Minimum direct gap of WMoSe3S (P3m1) as a function of strain along [11-20] under uniaxial stress

We look for the strain along [11-20] under uniaxial stress at which WMoSe3S (P3m1) has a minimum direct gap of 0.966 eV, within 0.007 eV. The runs use PBE in ABINIT. The crystal structures had been relaxed with PBE+D3(BJ) beforehand. The set of settings for which results can be obtained is limited to -1, 0, +1 and +2 %.

The first run, at +2 %, gives 0.921 eV. The first run lies at a limit of the range, and its result is too low. Only one direction is left. The run at 0 % gives 1.012 eV. A line through the last two points meets the target at about +1.0 %. The run at +1 %, the nearest setting, yields 0.965 eV. The tolerance is met, so no further run is needed.